The aim is to find, among 9 crystals that contain indium, a crystal whose volume per atom is 25.795 Å³ within 0.500 Å³. Each candidate is calculated in turn with PET-OMat-S in UPET 0.3.1. Already available for each candidate is its mean atomic mass, as follows.

```
candidate     structure  mean atomic mass (u)
Y2In3BAs6            Cm                    82
ScAl2InN4          P2/m                    34
YSc2In3N6            Cm                    51
In2Ge2O7           C2/m                    44
GaIn2BN4             Cm                    46
Al3In2P5           Imm2                    47
Y2Sc2InN5          R-3m                    45
Al2Ga3In3As8       P3m1                    75
In4Ni3Pt             R3                   104
```

Earlier results for crystals that contain indium link mean atomic mass and volume per atom: where the mean atomic mass is higher, the volume per atom is mostly larger. This rule guides the search.

ScAl2InN4 comes first. Its volume per atom is 10.321 Å³. Since the value is too low, Y2In3BAs6 follows, with its higher mean atomic mass of 82 u. The result is 26.804 Å³. A linear estimate puts the target near a mean atomic mass of 79 u, so Al2Ga3In3As8, the nearest remaining at 75 u, comes next. The result is 25.879 Å³. Its result matches the target of 25.795 Å³ within the tolerance, and the search stops after three runs.